At what biaxial strain in the plane normal to [111] does the energy above the undeformed crystal of SnTe (rock salt) come to 9.2 meV/atom, within a tolerance of 0.4 meV/atom? This is settled by calculations at the r2SCAN level in the unnamed code. Calculations are, however, available only at -2.5, -2.08, -1.67, -1.25, -0.83 and −0.42 %, so the answer must be drawn from these settings alone.

At −2.08 %, the calculation yields 6.2 meV/atom. −2.5 % is the setting taken next. The reasoning is straightforward: the value is at present too low, and the energy rises as the crystal is deformed further. At −2.5 % the calculation gives 9.1 meV/atom. As this is within the tolerance of the target, the search is complete, having required two runs in all.